Our aim is a volume per atom of 9.687 Å³ for Si3N4 (I-43d), within 0.010 Å³, by choosing the biaxial strain in the (001) plane. We find the right setting through PBEsol calculations done with the unnamed plane-wave code. Keep in mind that runs are possible at 0, +1, +2 and +3 % and at no other settings.

A first run at 0 % gives a value of 9.605 Å³.

We know that stretching a crystal usually gives it more volume. With the current value too low, this points to +2 % as the next setting, and the run there gives 9.780 Å³.

By a linear estimate through the last two runs, the target lies near +0.9 %. The run at +1 %, the nearest available setting, gives 9.692 Å³.

This value is close enough to the target, so the search is finished.